# Which of the crystals that contain sulfur has the desired effective hole mass

The target is an effective hole mass of 0.199 mₑ, with a tolerance of 0.020 mₑ, and the candidates are 9 crystals that contain sulfur. Their effective hole mass is calculated one by one with PBE+D3 in GPAW 26.7.0. Structural relaxation had been carried out with PBE+D3(BJ) before the properties were calculated.

Earlier calculations give the band gap for each candidate, as shown in the following table.

```
candidate,structure,band gap (eV)
Ga6Se5S,Cm,0.9
Ga4In4Se5S3,P3m1,0.6
In4Se3S,Cm,0.4
Bi4S4Br3Cl,Pm,1.9
In2SeS,P-1,0.7
CdSnS2,R3m,0.6
BiSBr,Pnma,1.9
In2SeS,R3m,0.5
Bi4Sb4Te5Se6S,Pm,0.3
```

The choice was guided by a trend seen in earlier results for crystals that contain sulfur, namely that a larger band gap mostly comes with a larger effective hole mass.

The first calculation is made for In2SeS (P-1) and gives 0.316 mₑ.

As this is above the target, the next candidate is In2SeS (R3m), whose band gap of 0.5 eV is smaller. Its calculation yields 0.212 mₑ.

This crystal is therefore the one that was sought, found after two runs.